**Choosing among films that contain zinc by ionisation energy**

Exercise: which of 10 films that contain zinc has an ionisation energy of 4.444 eV, within 0.080 eV? The ionisation energy is calculated with r2SCAN in the unnamed code, one candidate at a time. Structure relaxation was done earlier, with PBEsol.

Earlier calculations give the band gap of each candidate. They are listed below.

| candidate | crystal structure | film | band gap (eV) |
|---|---|---|---|
| Zn5TeSe2S2(010) | Imm2 | 4.0 Å | 2.3 |
| SrZn2Sb2(11-20) | P-3m1 | 9.0 Å | 1.0 |
| Mg2Zn3S5(11-20) | R3m | 5.8 Å | 3.4 |
| ScZnAlO4(11-20) | R3m | 8.0 Å | 3.7 |
| Zn5Te2S3(100) | C2 | 17.8 Å | 1.6 |
| MgZn2CdS4(11-20) | P3m1 | 3.9 Å | 3.4 |
| MgZn3O4(010) | Cm | 6.5 Å | 2.3 |
| ZnHgSeS(11-20) | R3m | 12.2 Å | 1.3 |
| ZnSnO3(001) | – | 12 Å, O at the surface | 2.2 |
| Mg3ZnO4(11-20) | R-3m | 4.5 Å | 1.2 |

Earlier results for films that contain zinc show that those with a larger band gap mostly have a higher ionisation energy. We use this to choose the next candidate. The first candidate is ZnHgSeS(11-20). Its ionisation energy comes out as 5.886 eV. This is too high. So we pick a crystal with a smaller band gap: SrZn2Sb2(11-20), with 1.0 eV. It gives 3.924 eV. Fit a straight line to the last two results. The target then lies at a band gap of roughly 1.1 eV. So we take Mg3ZnO4(11-20), whose band gap is 1.2 eV. It gives 4.418 eV. The search ends here, since this crystal is the one we looked for.